This search looked for a crystal among 10 crystals that contain phosphorus whose mean nearest-neighbour distance was 2.4437 Å to within 0.0600 Å. Each candidate was calculated separately with r2SCAN+D3(BJ) in VASP.

Values of mean atomic mass, available in advance for all candidates, are listed here.

| candidate | structure | mean atomic mass (u) |
|---|---|---|
| PbP | P4/mmm | 119.1 |
| Ba2P | R-3m | 101.9 |
| GaInAsP | P3m1 | 72.6 |
| AlB2P3 | P-3m1 | 23.6 |
| Al4Ga2Sb3P3 | Pm | 58.8 |
| GaBAsP | R3m | 46.6 |
| Ca2AuP | Heusler | 77.0 |
| SnP | R3m | 74.8 |
| InB5P2N4 | Amm2 | 23.9 |
| B4AsPN2 | P1 | 22.1 |

In earlier results for crystals that contain phosphorus, a larger mean nearest-neighbour distance was mostly found where the mean atomic mass was higher. This trend guided the search. The first candidate was AlB2P3, with a mean nearest-neighbour distance of 2.0064 Å. Being too low, the value called for a crystal with a higher mean atomic mass. GaBAsP, at 46.6 u, was chosen and gave 2.1487 Å. A straight line through the last two results put the target at a mean atomic mass of about 94.3 u. Of the remaining candidates, Ba2P came nearest, with 101.9 u, and it gave 3.1690 Å. The last two results, joined by a straight line, suggested a mean atomic mass of about 62.6 u. The next run was therefore for Al4Ga2Sb3P3, at 58.8 u, and gave 2.4499 Å. Its result lay close enough to the target of 2.4437 Å, so this was the crystal that was looked for.